# Setting the minimum optical phonon frequency of Ga2Au (antifluorite) through the choice of pressure

The task is to find the pressure that puts the minimum optical phonon frequency of Ga2Au (antifluorite) at 157.8 cm⁻¹, with a tolerance of 1.0 cm⁻¹. We calculate with PBEsol, using the unnamed code. The available settings are 0, 2.5, 5 and 10 GPa. There are no runs at any other setting.

The first run is at 0 GPa and gives 142.6 cm⁻¹.

We started at one end of the settings and landed too low. So the search continues on the only side left, with 2.5 GPa, giving 150.6 cm⁻¹.

A straight line through the last two runs reaches the target at about 4.8 GPa. The nearest available setting is 5 GPa, which gives 158.1 cm⁻¹.

That meets the target of 157.8 cm⁻¹ within the tolerance, which ends the search.